Using FLEUR at the revPBE level, we searched for the pressure giving NaLaZr2O6 (P4/mmm) a band gap of 3.226 eV, within 0.004 eV. Before the calculations, the structures were relaxed using PBE. Calculations can only be run at the following settings: 0, 2, 4 and 6 GPa.

Starting at 0 GPa, we obtain 3.197 eV. The opening run used the end setting and fell short. Only one side of the range is left to try, so the next run uses 2 GPa, giving 3.226 eV. That is within the tolerance of the target, so the search stops here.